Calculations with PBE in the unnamed plane-wave code were used to find at which biaxial strain in its plane the film height of AgBiP2Se6 (single layer) came to 3.59 Å, within 0.01 Å. Runs were possible only at -3, -1.5, 0, +1.5 and +3 %.

The starting point was +3 %, where the value came out as 3.52 Å. Starting from an extreme setting gave a value that was too low. With every remaining setting on one side, 0 % was tried next, and the result was 3.59 Å. Since this lay within the tolerance, the search was complete.